Target density: a search through crystals of space group I-42m

This search covers 10 crystals of space group I-42m. It looks for a density of 7.38 g/cm³, within 0.10 g/cm³. Each run is an MS0 calculation in VASP for a single candidate.

The candidates and their known mean atomic masses are as follows.

```
candidate   mean atomic mass (u)
Ga4GeSb2Te                 90.33
InCd2AuSe4                106.56
Zr3HfO8                    48.35
Cu3PS4                     43.73
InCd2CuSe4                 89.88
NaInCd2Se4                 84.81
TlAgHg2Te4                152.98
Al4GeSb2Te                 68.96
Au3PS4                     93.77
InCd2AgSe4                 95.42
```

Guide for the search: earlier results for crystals of space group I-42m. In these, the density is mostly higher where the mean atomic mass is higher. Ga4GeSb2Te is calculated first. It gives 5.42 g/cm³. The result falls short. The search moves to a higher mean atomic mass. The candidate is TlAgHg2Te4, at 152.98 u. The result is 7.43 g/cm³. The tolerance is met. This crystal is the result of the search.